**Selecting from crystals that contain oxygen by band gap**

Using VASP with LDA, candidates from 12 crystals that contain oxygen are calculated one by one until one has a band gap of 2.565 eV within 0.100 eV. The formation energy of each candidate is known from earlier calculations, as listed below.

```
candidate                  formation energy (eV/atom)
GaSiGeO6 (P2)                                 -2.0484
KLaHf2O6 (Pmm2)                               -3.7033
VIr3O8 (C2/m)                                 -1.5785
HfPbO3 (cubic perovskite)                     -2.8924
SiGePb2O8 (C2/m)                              -1.7604
Ba2Cu3Cl2O4 (I4/mmm)                          -1.7698
BaSrZr2O6 (P4/mmm)                            -3.6746
RhIr3O8 (Cmmm)                                -1.2204
ThO2 (I4_1/amd)                               -4.0165
InGaZnO4 (R3m)                                -1.9976
SrCaTi4Pb2O12 (I4/mmm)                        -3.1178
TiO2 (Pbcn)                                   -3.4606
```

Among crystals that contain oxygen, earlier results show that a higher formation energy mostly goes with a smaller band gap, and the choice follows this.

A first calculation, for VIr3O8, returns 0.000 eV. Too low. Turning to a lower formation energy, the next candidate is TiO2 (-3.4606 eV/atom), which gives 2.620 eV. The search ends here, after two runs: this crystal meets the target, 2.565 eV.